There are 10 crystals that contain nickel. We need one with a density of 9.98 g/cm³ within 0.20 g/cm³. Each candidate is run separately with PET-OMat-S in UPET.

Candidates and their known mean atomic mass:

\begin{tabular}{lr}
\hline
candidate & mean atomic mass (u) \\
\hline
FeCo3Ni3Pd (P-4m2) & 64.4 \\
FeNi (Pmma) & 57.3 \\
Mn3Fe3Ni4 (P4/mmm) & 56.7 \\
Fe3Ni3Se4 (Cm) & 65.9 \\
AlCoNi (half-Heusler) & 48.2 \\
Mn2InNi4Sb (R-3m) & 72.7 \\
Fe2Ni3Pd2Ir (Pmm2) & 86.6 \\
Ni3PdRu4Si4 (Pm) & 66.6 \\
NiPd2RuGe2 (P-6m2) & 86.3 \\
AlNiAgPt (F-43m) & 97.2 \\
\hline
\end{tabular}

The choice follows a trend seen in earlier results. For crystals that contain nickel, those with a higher mean atomic mass mostly have a higher density. First candidate: Mn2InNi4Sb. Its density is 8.74 g/cm³. The result is below target. We move to a higher mean atomic mass and pick NiPd2RuGe2 (86.3 u). Result: 10.07 g/cm³. This crystal fits the target 9.98 g/cm³. The search ends here, after two runs.